The formation energy of crystals that contain hafnium and how to select by it

Using r2SCAN calculations in VASP 6.6.1, one crystal at a time, we look among 11 crystals that contain hafnium for a formation energy of -3.471 eV/atom, within 0.100 eV/atom. We begin with the mean atomic mass, already known for each candidate and collected in the table.

| candidate | mean atomic mass (u) |
|---|---|
| Hf2Ti2NbC4N (Imm2) | 60.8 |
| ZrHfPb2O6 (R3m) | 78.0 |
| Hf2TiMoSi4 (Pmmm) | 76.6 |
| ZrHf3O8 (R-3m) | 62.9 |
| HfSiO4 (P6_3mc) | 45.1 |
| HfTaSi3Ge (Cm) | 86.1 |
| Hf3SnSe8 (P2) | 107.2 |
| Zr2HfMoC4 (Cm) | 63.1 |
| ZrHfTiSiO8 (I-4) | 39.5 |
| HfTe (NiAs type) | 153.0 |
| CaHfAl2O6 (R32) | 36.9 |

For crystals that contain hafnium, earlier results indicate that mean atomic mass and formation energy mostly rise together: those with a higher mean atomic mass tend to have a higher formation energy. We let this steer the search.

For Zr2HfMoC4, our first candidate, the result is -0.375 eV/atom. We are above the target and therefore move to a lower mean atomic mass. For CaHfAl2O6, at 36.9 u, we find -3.410 eV/atom. The result meets the condition, so this is the crystal sought, found after two runs.